Search log for YAl2InN4 (P3m1): which share of In replaced by Sc gives a density of 4.14 g/cm³, with a tolerance of 0.07 g/cm³? Each point is a PET-OMAD-S+D3(BJ) calculation in UPET. We can run at 0, 33.3, 66.7 and 100 %, with nothing in between.

A first run is made at 66.7 % and gives 4.27 g/cm³. That is too high, and one run does not show which way to move, so a second run goes at 0 %. It gives 4.92 g/cm³. That step went the wrong way, so the next run is on the other side, at 100 %. It gives 3.93 g/cm³. No setting meets the tolerance. 66.7 % and 100 % are neighbours and bracket 4.14 g/cm³, yet both miss. The nearer one is 66.7 %, with 4.27 g/cm³. Linear interpolation puts the target at roughly 79 %.